Which of 10 crystals of space group I4/mmm has a density of 6.99 g/cm³, within 0.30 g/cm³, is determined by calculating the density for one candidate at a time with HSE06 in the unnamed code.

The table below lists the known mean atomic mass of each candidate.

| candidate | mean atomic mass (u) |
|---|---|
| AlCu2 | 51 |
| InPd4Sn2Sb | 112 |
| AlAu2 | 140 |
| LiAu8 | 176 |
| AuPd3 | 129 |
| NbGe2 | 79 |
| HfMo3N4 | 65 |
| PtRh3 | 126 |
| Mn2Al | 46 |
| AlAg2 | 81 |

Earlier results for crystals of space group I4/mmm show that those with a higher mean atomic mass mostly have a higher density. For crystals of space group I4/mmm, this is used to guide the choice.

The density of LiAu8, taken first, comes out as 17.09 g/cm³. A lower mean atomic mass is sought because the last value is too high. The candidate HfMo3N4 (65 u) is taken and gives 10.54 g/cm³. As the last value lies above the target, Mn2Al, with a lower mean atomic mass of 46 u, follows. It yields 6.78 g/cm³. The target of 6.99 g/cm³ is met, so this is the crystal that was looked for.